Adjusting the biaxial strain in the (0001) plane to set the mean nearest-neighbour distance of B7P3N4 (R3m)

For B7P3N4 (R3m), the aim was to find the biaxial strain in the (0001) plane at which the mean nearest-neighbour distance came to 1.6622 Å, to within 0.0005 Å. This was done by calculations with PET-MAD-S 1.6, using UPET 0.3.1. No settings other than -1.5, -0.75, 0, +0.75 and +1.5 % could be used for the runs.

At 0 %, the first calculation yielded 1.6585 Å. The current result was too low. As stretching a crystal usually moves its atoms apart, the setting was moved to +0.75 %, where the value came out at 1.6611 Å. Since the last step had moved toward the target without reaching it, the search went on to +1.5 %. This gave 1.6637 Å. Neither of the neighbouring settings +0.75 % and +1.5 % gave a result within the tolerance, although the target of 1.6622 Å lay between them. Of the two, +0.75 % was closer, with 1.6611 Å. By a straight line between the results, the target corresponded to about +1.07 %.